# Finding the biaxial strain in the (001) plane that gives AlAs (zinc blende) its target mean nearest-neighbour distance

This memo tracks a search: for AlAs (zinc blende), what biaxial strain in the (001) plane brings the mean nearest-neighbour distance to 2.4601 Å within 0.0020 Å? Each run uses PBE in Quantum ESPRESSO. The settings available for runs are -3, -2, -1 and 0 %, and only those.

At 0 %, the first result is 2.4828 Å. So far the result is too high. We know that stretching a crystal usually moves its atoms apart, so that points to -2 % as the next setting. It gives 2.4653 Å. A linear estimate from the last two points puts the target near -2.6 %, so we run the closest setting, -3 %, and get 2.4567 Å. Bottom line: no available setting meets the tolerance. The results for neighbours -3 % and -2 % sit on either side of 2.4601 Å. The nearer one is -3 %, at 2.4567 Å, and a straight-line fit between the two reaches the target at about -2.6 %.